Calculations with SevenNet-0, run in SevenNet, are used here to find which of 13 crystals of space group I-42m has a Young's modulus of 15 GPa, within a tolerance of 2 GPa, testing one candidate at a time. Earlier calculations already provide the formation energy of each candidate, as listed below.

```
candidate	formation energy (eV/atom)
TiZnCu2Se4	-0.5944
Zn2InAgSe4	-0.5610
ZnAg2PbS4	-0.2609
Li2CdSnS4	-0.8659
Zn2GaAgS4	-0.6499
ZrZnCu2Se4	-0.6202
ZnAg2GeS4	-0.3688
Mg2GaAgS4	-0.9591
Au2HgSiTe4	-0.1395
Li2HgSiTe4	-0.4609
Zn2InAgS4	-0.6054
Mg2GaCuS4	-0.9813
Al2GaInSb4	-0.1560
```

Earlier results for crystals of space group I-42m show that those with a higher formation energy mostly have a lower Young's modulus. This trend guides the choice among the candidates.

We start with TiZnCu2Se4. Its Young's modulus is 40 GPa.

The result is above the target. Turning to a crystal with a higher formation energy, we pick Al2GaInSb4 (-0.1560 eV/atom) and get 39 GPa.

This is too high, so the next candidate should have a higher formation energy: Au2HgSiTe4, with -0.1395 eV/atom. It gives 16 GPa.

That result lies within the tolerance, which makes this crystal the one being sought. The search ends after three runs.